**Finding the right biaxial strain in the (0001) plane for a chosen mean nearest-neighbour distance in AlAs (wurtzite)**

For AlAs (wurtzite), the aim is a mean nearest-neighbour distance of 2.472 Å, within 0.001 Å. The question is what biaxial strain in the (0001) plane gets there, and PBEsol calculations in VASP 6.6.1 answer it. Here the choice is restricted: a run can be set up at -3, -1.5, 0, +1.5 and +3 %, but nowhere else.

At 0 %, the starting point, the result is 2.457 Å. It is well established that stretching a crystal usually moves its atoms apart. Given that the current value is too low, +1.5 % is the natural next choice, and it yields 2.472 Å. That is within the tolerance, so the search ends after two runs.